Goal: a change in volume per atom of 1.764 %, with a tolerance of 0.100 %. Candidates: 14 point defects in crystals that contain arsenic. Method: PET-OMAD-S in UPET, one crystal per run.

For each candidate, earlier calculations have already given the distance to the site's neighbours:

| candidate | crystal structure | defect | mean distance to neighbours (Å) |
|---|---|---|---|
| BeSnAs2 | I-42d | 25% In | 2.6111 |
| AlGa2Sb2As | P3m1 | Sn-doped, cell of 24 atoms | 2.7348 |
| Mg2AsCl | P3m1 | S-doped, −1.2% biaxial strain in the (0001) plane, cell of 36 atoms | 2.4143 |
| AlGa4As4P | R3m | Sn-doped, cell of 30 atoms | 2.5611 |
| AlGaAsP | Pmm2 | 25% Zn | 2.3843 |
| GaAlAs2 | R3m | In-doped, cell of 28 atoms | 2.6047 |
| Ta4As3P | C2 | Si-doped, cell of 32 atoms | 2.5708 |
| AlGa2As2P | Pm | N-doped, cell of 24 atoms | 2.0620 |
| Zn2Ni2SbAs | P4mm | Si-doped, cell of 24 atoms | 2.4208 |
| Al3SbAs2 | Imm2 | Zn-doped, cell of 30 atoms | 2.4947 |
| AlInAsP | Pmm2 | Te-doped, cell of 32 atoms | 2.7775 |
| GaIn2SbAs2 | P3m1 | Mg-doped, cell of 24 atoms | 2.6250 |
| AlGaSbAs | R3m | Te-doped, cell of 28 atoms | 2.7386 |
| Ga4In3As5P2 | R3m | 20% Te | 2.7709 |

In earlier results on point defects in crystals that contain arsenic, distances to the site's neighbours and changes in volume per atom mostly rise together: a larger distance to the site's neighbours, a larger change in volume per atom. That guides the choice. The first candidate is BeSnAs2 with 25% In. Its change in volume per atom comes out as −0.215 %. To bring the value up, the next candidate has a larger distance to the site's neighbours: Te-doped AlInAsP (2.7775 Å). It returns 2.152 %. Joining the last two results by a straight line points to a distance to the site's neighbours of roughly 2.7502 Å. Te-doped AlGaSbAs lies nearest with 2.7386 Å and yields 1.951 %. Above target, so Sn-doped AlGa2Sb2As is chosen for its smaller distance to the site's neighbours of 2.7348 Å. It yields 1.784 %. Done in four runs: this crystal is the one that was looked for.